# Finding the pressure that gives Bi2AsSeCl (I-4m2) a chosen lattice parameter a

The goal is to find the pressure that gives Bi2AsSeCl (I-4m2) a lattice parameter a of 4.463 Å, within 0.003 Å. Calculations with LDA in CP2K are used for this. The calculations can only be done at 0, 0.5, 1 and 2 GPa.

At 0 GPa, the first run gives 4.495 Å. So far the result is too high. Since pressure usually shortens the lattice parameters, the next setting should be 0.5 GPa. The run with 0.5 GPa gives 4.480 Å. A straight line through the last two runs reaches the target at about 1.07 GPa. The nearest available setting is 1 GPa. It gives 4.464 Å. The result matches 4.463 Å within the tolerance. So the search stops after three runs.